# Search over biaxial strain in the (110) plane for a target strain normal to the plane in Si (diamond)

Task for Si (diamond): tune the biaxial strain in the (110) plane until the strain normal to the plane hits -0.755 %, within 0.200 %. All runs use PBEsol in GPAW 26.7.0. We can run the calculations only at -3, -1.5, +1.5 and +3 %.

We start at +3 % and get -1.378 %. We know that a crystal that is stretched in a plane usually gets thinner across it. With the value too low, the next setting is -1.5 %, and it returns 0.872 %. From the last two runs a straight line gives roughly +1.8 %. We take +1.5 % as the nearest setting. Result: -0.747 %. That is within the tolerance. The search takes three runs in total.

All runs so far appear here in order:

| strain (%) | normal strain (%) |
|---|---|
| 3 | -1.378 |
| -1.5 | 0.872 |
| 1.5 | -0.747 |